The aim is to find the biaxial strain in the (001) plane that brings the volume per atom of GaAlAs2 (Cm) to 24.0 Å³, to within 0.1 Å³. Calculations use PET-OMat-S in UPET. Any run has to use one of -1, 0, +1 and +2 %.

The first run, at 0 %, gives 23.7 Å³.

Next comes +1 %, chosen because stretching a crystal usually gives it more volume and the value so far is too low. This run gives 24.0 Å³. That is close enough to the target of 24.0 Å³, and the search stops here.